The goal is an ionisation energy of 4.8 eV, within 0.1 eV. There are 13 films that contain phosphorus to choose from, and each is calculated with PBE in Quantum ESPRESSO 7.5 only when needed. Structures were not relaxed with the method used here but earlier, with PBEsol. For each candidate, the band gap was obtained in earlier calculations. The values are collected here.

```
candidate,crystal structure,film,band gap (eV)
TlSbPBr(11-20),R3m,7.9 Å,1.13
GaPO4(100),I-4,9.9 Å,3.33
AlInAsP(11-20),R3m,8.1 Å,1.30
Al4InP5(11-20),R3m,7.8 Å,1.37
AlP(110),zinc blende,9.7 Å,0.99
AlGa2P3(100),I-4m2,7.7 Å,1.26
In2AsP(11-20),P3m1,8.4 Å,1.32
GaP(110),zinc blende,7.7 Å,1.21
Si4PN3O2(110),–,"9 Å, P at the surface",1.95
Al3P2N(110),–,"12 Å, N at the surface",0.59
Li3P(10-10),P6_3/mmc,14.6 Å,0.35
In2SbP(11-20),R3m,8.7 Å,0.94
Al2InP3(010),Imm2,11.9 Å,1.11
```

Among films that contain phosphorus, earlier results show that a larger band gap mostly goes with a higher ionisation energy. We use this to choose the next candidate.

As a first candidate, GaPO4(100) gives 8.5 eV.

The result is too high, so the search moves to a smaller band gap. For In2SbP(11-20), with 0.94 eV, the value is 4.8 eV.

That is within the tolerance, so this crystal is the answer, found after two runs.